At what biaxial strain in the (001) plane does TiClO (Pmmn) reach a volume per atom of 16.16 Å³, within 0.05 Å³? To find out, I run calculations with r2SCAN+D3(BJ) in the unnamed plane-wave code. Runs are possible only at the following settings: -3, -1.5, 0, +1.5 and +3 %.

The first run, at 0 %, gives 16.06 Å³. So far the result is too low. It is known that stretching a crystal usually gives it more volume. That points to +3 % as the next setting, and it gives 16.57 Å³. The results at 0 % and +3 % bracket the target. A run at +1.5 %, between the two, gives 16.33 Å³. The available settings do not allow a result within the tolerance of the target. The two neighbours 0 % and +1.5 % bracket the target of 16.16 Å³, but both miss it. The better of them is 0 %, with 16.06 Å³. Drawing a straight line between their results, the target is reached at about +0.6 %.